# Picking a crystal by its minimum direct gap from crystals of space group P3m1

I look among 11 crystals of space group P3m1 for one with a minimum direct gap of 1.271 eV, within 0.060 eV. Each candidate is calculated separately with HSE06@PBE in GPAW. I took crystal structures that had already been relaxed with PBE. The mean atomic mass is known for all candidates. The table below shows it.

| candidate | mean atomic mass (u) |
|---|---|
| Al2Ga3In3N8 | 44.98 |
| Sr3GeSe | 82.89 |
| Cd8SeS7 | 75.17 |
| CsLiS2 | 50.99 |
| Zn3Cd5SeS7 | 66.35 |
| CaZn2O3 | 36.47 |
| AlGaSbAs | 73.35 |
| Na3Li3P2 | 18.97 |
| Al3Ga3As5P | 57.97 |
| GaAl3N4 | 25.84 |
| ZnCdHgS3 | 79.09 |

I choose the candidates using a trend from earlier results: among crystals of space group P3m1, the minimum direct gap is mostly smaller where the mean atomic mass is higher.

1. My first calculation is for AlGaSbAs, which gives 0.741 eV.
2. I need a higher value, so I go to a crystal with a lower mean atomic mass. For Al3Ga3As5P, with 57.97 u, I get 1.310 eV.

So this crystal is the one I wanted, and I stop here.